**Finding the share of N replaced by P that gives BN (zinc blende) a desired lattice parameter a**

Suppose we need the lattice parameter a of BN (zinc blende) to be 4.395 Å, within 0.030 Å. Calculations with MACE-MPA-0+D3(BJ) in MACE 0.3.16 tell us which share of N replaced by P achieves this. Calculations are available only at the following settings: 0, 25, 75 and 100 %.

We begin at 0 % and obtain 3.615 Å. The opening run was placed at the edge of the range of settings. Its result fell short of the target, which leaves only the settings on one side to explore. Moving to 25 % gives 3.906 Å. Following a straight line through the previous two results leads to about 67 %, so the next run is at 75 %. It gives 4.334 Å. Continuing in the same direction to 100 % gives 4.483 Å, as the previous step had not gone far enough. The two neighbouring settings 75 % and 100 % bracket the target of 4.395 Å, and neither comes within the tolerance. The nearer result belongs to 75 % and equals 4.334 Å. Drawing a straight line between the two results suggests that the target would be reached at about 85 %.

For reference, all of the runs discussed so far are collected in the following table in the order in which they were made.

| share replaced (%) | a (Å) |
|---|---|
| 0 | 3.615 |
| 25 | 3.906 |
| 75 | 4.334 |
| 100 | 4.483 |